## Screening films with (110) faces for a chosen ionisation energy

Out of 8 films with (110) faces, which has an ionisation energy of 5.518 eV, within 0.100 eV? I computed candidates one after another with PBEsol in VASP 6.6.1. Here are the candidates with their band gap, taken from earlier calculations:

| candidate | crystal structure | film | band gap (eV) |
|---|---|---|---|
| PbSnS2(110) | P4/mmm | 5.9 Å | 1.295 |
| NaCl(110) | rock salt | 9.9 Å | 4.309 |
| Cs2PdF6(110) | Fm-3m | 6.3 Å | 2.316 |
| Sc3InN4(110) | P4/mmm | 9.0 Å | 0.998 |
| K4NiPtH4(110) | P4/mmm | 8.5 Å | 0.208 |
| YPtSb(110) | half-Heusler | 4.6 Å | 0.175 |
| LiAlF4(110) | – | 9 Å, F at the surface | 6.612 |
| Ga2SbP(110) | – | 9 Å, P at the surface | 0.345 |

For films with (110) faces, previous calculations show band gap and ionisation energy mostly rising together: a larger band gap, a higher ionisation energy. The choice follows from that. First up: Sc3InN4(110), giving 3.955 eV. Fell short. Next, PbSnS2(110), whose band gap is larger at 1.295 eV, gives 4.295 eV. As the value fell short of the target, Cs2PdF6(110), whose band gap is larger at 2.316 eV, was calculated next and gave 7.086 eV. The search stops here with no candidate found. Both the data so far and the guiding rule point to a band gap between 1.295 eV and 2.316 eV. No untried crystal has one in that range. The closest after three runs was the value for PbSnS2(110), 4.295 eV.